What biaxial strain in the (0001) plane gives Zr2Hf3W3C4 (P3m1) the density we want?

The aim is to find the biaxial strain in the (0001) plane that gives Zr2Hf3W3C4 (P3m1) a density of 11.97 g/cm³, within 0.03 g/cm³. This is worked out with a series of calculations using PBEsol in VASP. The choice is limited to the settings that can actually be calculated, namely 0, +1.2, +2.4 and +3.6 %.

At 0 %, the first calculation comes out at 12.56 g/cm³. With the current value too high, we can use a simple physical fact. Stretching a crystal usually lowers its density. Following this, the search moves to +2.4 % and obtains 12.16 g/cm³. The last two runs, joined by a straight line, reach the target at roughly +3.5 %. So the next run is at +3.6 %, the nearest setting available, giving 11.97 g/cm³. This is close enough to the target of 11.97 g/cm³, and the search stops.